The goal is a minimum direct gap of 4.85 eV, within 0.20 eV. The candidates are 10 crystals that contain sulfur. We calculate them one after the other with G0W0@PBEsol, using VASP 6.6.1. Structure relaxation was a separate step. It used another method, PBEsol.

We already know the mean atomic mass of all candidates. The table gives it.

| candidate | mean atomic mass (u) |
|---|---|
| CaSO4 (F-43m) | 23 |
| KInS2 (R-3m) | 55 |
| Al4SeS3 (Pm) | 35 |
| CaHfSO2 (P4/mmm) | 57 |
| InS (Pnnm) | 73 |
| LiScS2 (R-3m) | 29 |
| ZrHfS4 (P-4m2) | 66 |
| Ge2TeS (Cm) | 76 |
| Sn4TeSeS2 (Pm) | 93 |
| CaS (rock salt) | 36 |

We use a trend from earlier results. In crystals that contain sulfur, a higher mean atomic mass usually comes with a smaller minimum direct gap.

The search begins with CaHfSO2, which gives 4.18 eV.

The result is too low, so we go to a lower mean atomic mass. The next candidate is KInS2 (mean atomic mass 55 u). We get 3.18 eV.

Against the rule of thumb, KInS2 moves us away from the target. The mean atomic mass is clearly not all that counts. The search continues. A result that is too low calls for a lower mean atomic mass. The candidate CaS has 36 u. It yields 4.91 eV.

CaS gives 4.91 eV. This meets the target of 4.85 eV. It took three runs.